Which of 11 crystals that contain boron has an electronic permittivity of 3.868 within 0.200? Candidates are calculated one at a time with PBEsol in the unnamed plane-wave code. For each candidate, minimum direct gap is already available from earlier calculations:

```
candidate           minimum direct gap (eV)
LiPbBO4 (I-4)                          1.73
AlAg2BS4 (I-4)                         2.16
ScGa2B3N6 (Cm)                         2.72
CuBC4N4 (P-43m)                        3.44
LiAgB2O4 (I-4)                         3.35
B5SbAs3P (R3m)                         1.52
Ba3BPO3 (P6_3/mmc)                     1.66
GaAg2BS4 (I-4)                         1.71
CuBSe2 (I-42d)                         1.35
Y2ScBN4 (Cm)                           1.89
AlB2N3 (P3m1)                          4.71
```

Within crystals that contain boron, earlier results link a larger minimum direct gap to a lower electronic permittivity in most cases. The selection relies on this.

CuBC4N4 is calculated first. Its electronic permittivity is 3.265.

The last value is too low. Moving to a smaller minimum direct gap, the next candidate is LiAgB2O4, with 3.35 eV. It gives 3.749.

This crystal is the one sought. The search is complete.